**Finding the biaxial strain in its plane at which MoSeS (single layer) reaches a target mean nearest-neighbour distance**

Finding the biaxial strain in its plane at which the mean nearest-neighbour distance of MoSeS (single layer) is 2.4197 Å, within 0.0020 Å, took several Stillinger-Weber calculations in LAMMPS 22 Jul 2025, which I describe below. Runs are possible only at -2, -1, 0, +1 and +2 %, so that is the set of settings to choose from.

The first run, at -1 %, gave 2.4306 Å.

Since the value was too high and stretching a crystal usually moves its atoms apart, the sensible next step was -2 %. It gave 2.4183 Å.

Since this lies within the tolerance, the search was complete after two runs.

An interpolation between the runs puts exactly 2.4197 Å at around -1.89 %.